At which pressure does the lattice parameter c of FeC5O5 (C2/c) come to 8.86 Å, to within 0.03 Å? Calculations with HSE06+D3 in VASP are used to answer this. Calculations are available only at the following settings: 0, 1, 2 and 3 GPa.

Starting at 0 GPa, the value obtained is 9.30 Å.

So far the result is too high. It is known that pressure usually shortens the lattice parameters. The search therefore moves to 2 GPa, which yields 8.85 Å. With this result inside the tolerance, the search is complete after two runs.